The question is which of 14 crystals that contain osmium reaches a formation energy of −2.119 eV/atom, within 0.100 eV/atom. I compute the candidates one by one with r2SCAN in the unnamed plane-wave code. Each candidate's mean atomic mass is known beforehand and appears below.

| candidate | mean atomic mass (u) |
|---|---|
| OsRe3 (Pm-3n) | 187.2 |
| Al4RuOs (Pmc2_1) | 66.5 |
| Ba2NaOsO6 (Fm-3m) | 58.4 |
| Ba2AlOsO6 (Fm-3m) | 58.8 |
| Nb3Os (Pm-3n) | 117.2 |
| OsPb (P2_13) | 198.7 |
| HfOsSi (P-62m) | 132.3 |
| OsB2 (Pmmn) | 70.6 |
| Ba2AlOsSe6 (Fm-3m) | 96.6 |
| OsSi (P2_13) | 109.2 |
| NaCa2OsO6 (Fm-3m) | 38.9 |
| CaOs4Sb12 (Im-3) | 133.1 |
| Ca2LiOsO6 (Fm-3m) | 37.3 |
| OsB2 (P6_3/mmc) | 70.6 |

I chose candidates with this in mind: among crystals that contain osmium, earlier results show that the formation energy is mostly higher where the mean atomic mass is higher.

1. The first candidate is OsB2 (Pmmn), with a formation energy of −0.232 eV/atom.
2. Too high, so next comes Ca2LiOsO6 with a lower mean atomic mass of 37.3 u, giving −2.142 eV/atom.

With this result, the search is complete. This is the crystal I was after.